Using PBEsol in VASP 6.6.1, the maximum zone-centre phonon frequency without LO shift is calculated for candidates from 13 crystals that contain lead in turn until one lies within 30 cm⁻¹ of 450 cm⁻¹. Earlier calculations provide the mean nearest-neighbour distance of all candidates. They are collected in the table below.

```
candidate   structure  mean nearest-neighbour distance (Å)
YNbPb2O6        Fm-3m                               2.1894
CdPbTe2        Pmn2_1                               3.0219
HgPb2Te2S        P3m1                               2.8289
IrPb           P6/mmm                               2.7980
SnPb2TeSe2       I4mm                               3.0128
BaPb3O4          I4mm                               2.3424
SrPbSe2          R-3m                               3.0841
LaAlPbO4         I4mm                               2.0910
Pb4Te2SeS        C2/m                               3.0488
Pb5Te2SeS2       I4mm                               2.9294
Ge3PbO8          C2/m                               1.9184
SiPbC2            R3m                               1.9693
BaGe2PbO6       Fm-3m                               2.0981
```

The candidates are crystals that contain lead. For such crystals that contain lead, earlier results link a larger mean nearest-neighbour distance with a lower maximum zone-centre phonon frequency without LO shift in most cases. The choice relies on this link. SrPbSe2 is calculated first and gives 146 cm⁻¹. To bring the value up, HgPb2Te2S is calculated next, with a smaller mean nearest-neighbour distance of 2.8289 Å. It yields 222 cm⁻¹. Fitting a straight line to the last two points gives a target mean nearest-neighbour distance near 2.0633 Å. LaAlPbO4, with 2.0910 Å, is the nearest candidate left and gives 643 cm⁻¹. Joining the two most recent results by a straight line indicates a mean nearest-neighbour distance of about 2.4293 Å. Among those left, BaPb3O4 (2.3424 Å) lies nearest and gives 447 cm⁻¹. This crystal meets the target, which ends the search.